**Tuning the lattice parameter a of Ba3ZrSn2O9 (P4/mmm) by pressure**

I look for the pressure that gives Ba3ZrSn2O9 (P4/mmm) a lattice parameter a of 4.0960 Å, within 0.0030 Å. Method: rigid-ion Morse, run in LAMMPS 22 Jul 2025. I can only run the calculation at 0, 2, 4, 6 and 8 GPa.

Starting point 0 GPa. Result: 4.1571 Å.

The value so far is too high. Since pressure usually shortens the lattice parameters, I moved to 2 GPa, which gave 4.1409 Å.

A linear estimate gives about 7.5 GPa. I take 8 GPa, the nearest setting, and get 4.0972 Å.

This result is within the tolerance, so no further runs are needed.